Which of 12 crystals that contain scandium has a maximum zone-centre phonon frequency without LO shift of 782.7 cm⁻¹, within 20.0 cm⁻¹? The maximum zone-centre phonon frequency without LO shift is calculated with SevenNet-l3i5 in SevenNet, one candidate at a time.

The bulk modulus of each candidate is known from earlier calculations and is listed below.

| candidate | structure | bulk modulus (GPa) |
|---|---|---|
| Sc2CoMoO6 | C2/m | 76 |
| YSc2InN4 | I4/mmm | 176 |
| ScAlCu2O4 | P-3m1 | 148 |
| Sc2Al2InN5 | C2/m | 186 |
| Sc2Ge3Te3Se3 | C2/m | 44 |
| ScZrTaO6 | P4_2nm | 197 |
| Sc3In5N8 | P222 | 126 |
| ScAlO3 | C2/m | 154 |
| ScHf3Al12 | P4mm | 99 |
| Lu2ScAlO6 | R3 | 170 |
| YScGa4N6 | Cm | 150 |
| LuScAlBiO6 | R3 | 144 |

Among crystals that contain scandium, earlier results show a common trend: the higher the bulk modulus, the higher the maximum zone-centre phonon frequency without LO shift, in most cases. This trend directs the search.

First, LuScAlBiO6 is calculated, with a maximum zone-centre phonon frequency without LO shift of 652.7 cm⁻¹. The last value is too low. Choosing a higher bulk modulus leads to Lu2ScAlO6, with a bulk modulus of 170 GPa, which gives 627.1 cm⁻¹. The result for Lu2ScAlO6 moved away from the target, contrary to the rule of thumb. The bulk modulus is therefore not all that determines the result. The search continues. A candidate with a higher bulk modulus should bring the value up. The next one is Sc2Al2InN5, whose bulk modulus is 186 GPa, and it gives 697.2 cm⁻¹. Since the value falls short of the target, we turn to a crystal with a higher bulk modulus, ScZrTaO6 (197 GPa). Its result is 785.3 cm⁻¹. This crystal is the one sought, and the search ends.